**Finding the strain along [11-20] under uniaxial stress that gives SiC (P-6m2) a chosen volume per atom**

For SiC (P-6m2), the task is to locate the strain along [11-20] under uniaxial stress that gives a volume per atom of 13.187 Å³, with a tolerance of 0.010 Å³. The runs are done with LDA in CP2K. We cannot choose the setting freely, because runs are possible only at -3, -2, -1 and 0 %.

We start at 0 % and obtain 13.276 Å³.

Our current result is too high. We know from physics that stretching a crystal usually gives it more volume. This points to −2 % as the next setting, and the calculation gives 13.103 Å³.

The linear estimate from the last two runs is about −1.0 %. The nearest available setting is −1 %, and there the value is 13.194 Å³.

The search ends here after three runs. At −1 % the value is 13.194 Å³, which meets the target.